Using r2SCAN+D3(BJ) in the unnamed code, we search for the share of O replaced by S at which AlInO3 (R32) has a lattice parameter c of 16.94 Å, to within 0.20 Å. Calculations are available only at 0, 66.7, 83.3 and 100 %.

At 66.7 %, the first calculation yields 15.55 Å. With the value too low and only one point available, the direction is unclear. A second run at 0 % gives 13.56 Å. We reverse direction to 100 %, since the previous step led away from the target. This gives 16.90 Å. This result lies within the tolerance, which ends the search after three runs.